We look among 9 films that contain gallium for one with a surface energy of 0.7 J/m², within 0.1 J/m². The surface energy is calculated for one candidate at a time, with MACE-MPA-0+D3(BJ) in MACE 0.3.16. The mean nearest-neighbour distance of the candidates, from earlier calculations, is listed below.

\begin{tabular}{lrrr}
\hline
candidate & crystal structure & film & mean nearest-neighbour distance (Å) \\
\hline
Sc2GaInO6(10-10) & P-3m1 & 5.8 Å & 2.0111 \\
Ga2GeS(110) & I-42d & 7.9 Å & 2.3860 \\
AlGaInAs3(11-20) & P3m1 & 4.2 Å & 2.4668 \\
GaInS3(11-20) & R3c & 6.4 Å & 2.3212 \\
GaP(11-20) & wurtzite & 7.8 Å & 2.3297 \\
GaPO4(100) & I-4 & 7.4 Å & 1.5954 \\
Ga5As2P3(100) & I-4m2 & 7.9 Å & 2.3606 \\
GaSiO3(11-20) & P-31m & 9.4 Å & 1.7717 \\
GaInN2(11-20) & R3m & 8.5 Å & 1.9638 \\
\hline
\end{tabular}

The choice follows a trend from earlier results for films that contain gallium: where the mean nearest-neighbour distance is larger, the surface energy is mostly lower.

1. We start with Ga5As2P3(100). It gives 0.9 J/m².
2. This is too high, so a crystal with a larger mean nearest-neighbour distance is next: AlGaInAs3(11-20), with 2.4668 Å. It gives 0.7 J/m².

It meets the target within the tolerance. The search ends after two runs.